At which biaxial strain in the (0001) plane does the density of Tm (hcp) reach 10.491 g/cm³, within 0.050 g/cm³? Calculations with LDA in VASP answer this. Calculations can only be carried out at the following settings: -3, -1.5, 0, +1.5 and +3 %.

A first run is made at 0 %, and it gives 9.945 g/cm³. It is known that stretching a crystal usually lowers its density. Since the value so far is too low, this points the search toward −1.5 %, and that setting gives 10.224 g/cm³.

A linear estimate based on the last two runs gives about −2.9 %. Running at the nearest setting, −3 %, yields 10.524 g/cm³. No more runs are needed, since this result is within the tolerance of the target.